Here we search for the pressure that gives ScAlGaInO6 (Cm) a band gap of 2.763 eV, within 0.020 eV, using PBE in Quantum ESPRESSO 7.5. Only the settings 0, 2.5, 5 and 7.5 GPa are available for runs.

The first run, at 7.5 GPa, gives 2.964 eV.

The first result, taken at an end of the range, was too high. That leaves settings on one side only, so we go on with 2.5 GPa, which yields 2.771 eV.

That is close enough to the target of 2.763 eV, and we are done after two runs.